**A search among crystals of space group P-4m2 for a chosen maximum zone-centre phonon frequency without LO shift**

Among 12 crystals of space group P-4m2, I looked for one with a maximum zone-centre phonon frequency without LO shift of 490.73 cm⁻¹, within 20.00 cm⁻¹, calculating the maximum zone-centre phonon frequency without LO shift with r2SCAN in VASP 6.6.1 for one candidate at a time. For each candidate, the volume per atom has been calculated previously and is given in the following table.

```
candidate,volume per atom (Å³)
Si7Sn,21.7
AlGa2InAs4,24.1
NbAlO4,9.8
MgHgS2,24.2
Ga2AsN,16.5
Hf2NiPtGe2,17.8
SiGeSn2,27.9
GaAl3N4,10.7
YTaO4,11.4
AlInSbN,20.4
Al5GaSb6,29.4
AlInSbAs,28.8
```

The search was guided by a trend seen in earlier results for crystals of space group P-4m2, namely that a larger volume per atom mostly comes with a lower maximum zone-centre phonon frequency without LO shift.

The search began with NbAlO4, which gave 744.17 cm⁻¹. This value is too high. A larger volume per atom was called for, so I chose AlInSbN, at 20.4 Å³, which gave 568.76 cm⁻¹. Joining the last two results by a straight line suggests a volume per atom of about 25.1 Å³. I took MgHgS2 (24.2 Å³), the nearest of those left, and obtained 349.00 cm⁻¹. A linear estimate from the last two results gives a volume per atom of about 21.7 Å³. The closest remaining candidate is Si7Sn, with 21.7 Å³, which gave 493.96 cm⁻¹. This result, 493.96 cm⁻¹ for Si7Sn, is within the tolerance, so the search ended after four runs.